We searched for the biaxial strain in the (001) plane that gave WO3 (ReO3 type) a volume per atom of 14.68 Å³, within 0.05 Å³. The calculations used PBE in SIESTA 5.4.2. We could run the calculations at -2, -1, 0, +1 and +2 % and at no other settings.

First we tried +1 %. That gave 14.39 Å³.

We had a value that was too low. The physics was clear: stretching a crystal usually gives it more volume. So +2 % came next. Its result was 14.65 Å³. That fell within the tolerance. No further run was needed.